Aim: among 8 crystals of space group I-4m2 that contain sulfur, find one with an elastic constant C13 of 35 GPa, within 1 GPa. Candidates are calculated one by one with PBEsol in the unnamed plane-wave code. The table lists the mean nearest-neighbour distance of each candidate, as known from earlier calculations.

| candidate | mean nearest-neighbour distance (Å) |
|---|---|
| Mg2Zn3SeS4 | 2.3763 |
| Mg5Te4S | 2.6942 |
| Hg5Se2S3 | 2.5798 |
| MgZn4S5 | 2.3353 |
| ZnHg4S5 | 2.4823 |
| Cd5Se2S3 | 2.5579 |
| Zn5Se2S3 | 2.3589 |
| LiIn2BiS2 | 2.5356 |

Earlier results for crystals of space group I-4m2 that contain sulfur show that a larger mean nearest-neighbour distance mostly goes with a lower elastic constant C13, which guides the choice.

The first candidate, Zn5Se2S3, gives 60 GPa. The result is too high. Next comes Hg5Se2S3, whose mean nearest-neighbour distance is larger (2.5798 Å). It gives 51 GPa. This is too high. The next candidate should have a larger mean nearest-neighbour distance. Mg5Te4S, at 2.6942 Å, gives 35 GPa. This crystal is the one the search was looking for.